**Thickness of a film with (11-20) faces needed for a given work function in ZrMoN2 (P-6m2)**

The work function of ZrMoN2 (P-6m2) is to be brought to 3.691 eV, within 0.010 eV, by varying the thickness of a film with (11-20) faces. Each run is a PBEsol calculation in GPAW 26.7.0. The accessible settings are limited to 4.5, 6, 7.5 and 8.9 Å.

First run: 8.9 Å, giving 3.766 eV. With the first run at the edge of the range already too high, the remaining candidates all lie on one side. The next is 6 Å, with 3.685 eV. The result is close enough to 3.691 eV, and the search is complete after two runs.